This section determines the biaxial strain in the (001) plane for which the band gap of TiO2 (I4_1/amd) is 2.38 eV within 0.02 eV. All runs use r2SCAN+D3(BJ) in the unnamed plane-wave code. Runs are available at -2, -1, 0, +1 and +2 % and at no intermediate or further settings.

The first calculation is done at -1 % and gives 2.63 eV.

Because the value is too high and one point does not give the direction, the next run is at 0 %. The result is 2.52 eV.

The straight line through the two most recent results crosses the target at about +1.3 %. At +1 %, the nearest setting available, the result is 2.43 eV.

A linear estimate based on the last two runs gives +1.6 %. This is rounded to the nearest available setting, +2 %, which gives 2.34 eV.

The results for the neighbouring settings +1 % and +2 % enclose 2.38 eV, but both miss it by more than the tolerance. The search therefore finds no suitable setting. The closest value is 2.34 eV for +2 %, and a straight line between the two results gives about +1.6 %.